Among 14 crystals that contain iodine, we look for one with an effective electron mass of 0.474 mₑ within 0.020 mₑ. The effective electron mass is calculated for one candidate at a time with PBEsol in VASP. We list the band gap of the candidates in the table below. The values are taken from earlier calculations.

\begin{tabular}{lrr}
\hline
candidate & structure & band gap (eV) \\
\hline
CaMg2CdI2N2 & Cmm2 & 1.06 \\
SrCaI2F2 & R-3m & 2.89 \\
CsPbIBrCl & Pmmm & 1.28 \\
Li6IBrCl4 & Cmmm & 5.02 \\
SrBiIO2 & Cmcm & 2.75 \\
Cs3NaI4 & Pm-3m & 3.15 \\
Rb2LiSbI6 & Fm-3m & 1.64 \\
Cs2GePbI6 & Fm-3m & 0.74 \\
In4PbI6 & Pbam & 1.46 \\
Cs2SnPbI5Br & Pmmm & 0.63 \\
RbI & CsCl type & 3.41 \\
Hg2IF & I4mm & 1.78 \\
RbTl2BiI6 & Fm-3m & 2.49 \\
Mg2PI & R3m & 0.99 \\
\hline
\end{tabular}

Among crystals that contain iodine, a larger band gap mostly goes with a larger effective electron mass. This is known from earlier results. We use it to choose the next candidate. For Cs2GePbI6, the first candidate, the effective electron mass is 0.115 mₑ. Too low a result calls for a larger band gap. The candidate SrCaI2F2, at 2.89 eV, gives 0.766 mₑ. A straight line through the last two results puts the target at a band gap of about 1.93 eV. Of the remaining candidates, Hg2IF comes nearest, with 1.78 eV. It gives 0.687 mₑ. Too high a result calls for a smaller band gap. The candidate Mg2PI, at 0.99 eV, gives 0.178 mₑ. A linear estimate from the last two results places the target near a band gap of 1.45 eV. The closest remaining candidate is In4PbI6, at 1.46 eV, which gives 0.467 mₑ. The crystal therefore meets the target. No further candidates were examined.